Sought: the share of Ge replaced by Si at which Fe2GeSn (P-6m2) has a maximum atomic spin moment of 1.45 μB, within 0.01 μB. Calculated with PBEsol in VASP. The available settings are limited to 0, 33.3, 66.7 and 100 %.

The search starts at 66.7 %, with a result of 1.41 μB. This is too low, and one run does not show which way to go. A second run at 0 % gives 1.52 μB.

The last two runs, joined by a straight line, put the target at about 42 %. The run at 33.3 %, nearest available, gives 1.45 μB. This meets the target within the tolerance. The search ends after three runs.